The question was which of 12 crystals that contain arsenic had a density of 5.441 g/cm³, within 0.100 g/cm³. We calculated the density one candidate at a time, with LDA in CP2K.

What we knew going in was the mean atomic mass of each candidate, shown below.

| candidate | structure | mean atomic mass (u) |
|---|---|---|
| In4Sb2AsP | I-4 | 101.09 |
| Al2Ga2Sb3As | R3m | 79.20 |
| In3BiAsP | Imm2 | 109.89 |
| InSbAsN | P3m1 | 81.38 |
| Zn5CdAs4 | P-42m | 73.90 |
| TiAsCl | P3m1 | 52.75 |
| Al4As3P | R3m | 45.46 |
| Al3AsP2 | Cc | 36.30 |
| In5As4P | I-4m2 | 90.48 |
| GaAs | zinc blende | 72.32 |
| As4Te3S3 | C2/m | 77.87 |
| Ca3AsBr3 | Pm-3m | 62.12 |

The choice was guided by earlier results for crystals that contain arsenic, where those with a higher mean atomic mass mostly also had a higher density.

First up was Ca3AsBr3. Its density was 3.702 g/cm³.

Since the result was below the target, we moved to a higher mean atomic mass and took In4Sb2AsP (101.09 u), which gave 5.641 g/cm³.

Going by a straight line through the two latest results, we wanted a mean atomic mass near 97.07 u. That pointed to In5As4P, with 90.48 u, which gave 5.549 g/cm³.

A straight line through the last two results put the target at a mean atomic mass of about 78.02 u. Of the crystals left, As4Te3S3 came nearest, with 77.87 u, and it gave 5.429 g/cm³.

That matched the target of 5.441 g/cm³, and the search ended after four runs.